The search seeks, among 15 crystals of three elements, one with a density of 6.59 g/cm³ to within 0.30 g/cm³, calculating each candidate in turn with PW91 in VASP.

For each candidate the mean atomic mass is known beforehand:

```
candidate     structure  mean atomic mass (u)
Mn6PtIr           P-6m2                 89.62
HfPtGe     half-Heusler                148.73
ZrAlCu2         Heusler                 61.32
LiMgPt4             P-6                135.26
AlCu2Ru         Heusler                 63.79
In2Ag3Sn2          C2/m                112.95
NbAlCo2          P4/mmm                 59.44
GaInSb2          P4/mmm                107.02
KAgO       half-Heusler                 54.32
TaSi3C4            P3m1                 39.16
PbZrO3             Amm2                 69.28
ZrNiSn     half-Heusler                 89.54
Mg2SnO4          spinel                 33.05
Ti2InC         P6_3/mmc                 55.64
W2MoSi6            C222                 70.24
```

Earlier results for crystals of three elements show that those with a higher mean atomic mass mostly have a higher density, which guides the choice of candidates.

TaSi3C4 is taken first and gives 5.68 g/cm³.

To raise the result, KAgO, with a higher mean atomic mass of 54.32 u, is calculated next: 4.72 g/cm³.

The value for KAgO runs against the expected trend, and mean atomic mass alone does not determine the outcome. Since the value is too low, W2MoSi6 follows, with its higher mean atomic mass of 70.24 u. The result is 8.54 g/cm³.

The last two results, joined by a straight line, point to a mean atomic mass near 62.11 u. Among those left, ZrAlCu2 at 61.32 u is closest, and it gives 6.66 g/cm³.

This crystal is therefore the one sought, and the search ends.